Matching a required heat capacity at 300 K within crystals that contain phosphorus

The aim is to find which of 10 crystals that contain phosphorus has a heat capacity at 300 K of 21.8 J/(K·mol of atoms), to within 0.2 J/(K·mol of atoms). The heat capacity at 300 K is calculated for one candidate at a time with PBE in VASP.

Known values of mean atomic mass for the candidates are as follows.

| candidate | mean atomic mass (u) |
|---|---|
| Al2SbP (P-4m2) | 52 |
| Ru2P (antifluorite) | 78 |
| InP (zinc blende) | 73 |
| AlP (zinc blende) | 29 |
| AlB2P3 (Imm2) | 24 |
| Al4Sb3P (P-43m) | 63 |
| Al4SbP3 (P-43m) | 40 |
| BP (zinc blende) | 21 |
| AlInP2 (P-4m2) | 51 |
| Ir2P (antifluorite) | 138 |

In earlier results for crystals that contain phosphorus, those with a higher mean atomic mass have mostly had a higher heat capacity at 300 K. This trend, which holds for crystals that contain phosphorus, is used to guide the choice. The first calculation, for InP, gives a heat capacity at 300 K of 22.8 J/(K·mol of atoms). As the result is too high, the search moves to a lower mean atomic mass, choosing Al2SbP (52 u). This gives 22.1 J/(K·mol of atoms). Drawing a straight line through the two latest results gives a mean atomic mass of about 43 u. Al4SbP3, with 40 u, is the nearest of those remaining and gives 21.5 J/(K·mol of atoms). On a linear estimate, the target corresponds to a mean atomic mass near 46 u. Among the remaining crystals AlInP2 is closest, at 51 u, and its result is 21.9 J/(K·mol of atoms). With this result the crystal sought has been found, and the search ends.